## Which biaxial strain in the (11-20) plane gives the band gap we want for GaN (wurtzite)

The question for this entry: at which biaxial strain in the (11-20) plane does the band gap of GaN (wurtzite) reach 1.721 eV, within 0.030 eV? We answer it with PBE calculations in Quantum ESPRESSO 7.5. The crystal structures were relaxed beforehand with LDA, not with the method used for these values. Only 0, +1.2, +2.4 and +3.6 % are available as settings for a run.

Starting point: 0 %, which gives 2.141 eV. With the first run at an end of the range and its value too high, there is just one side left to search. Next in line is +2.4 %, giving 1.710 eV. The result lies within the tolerance, and we stop the search at this point.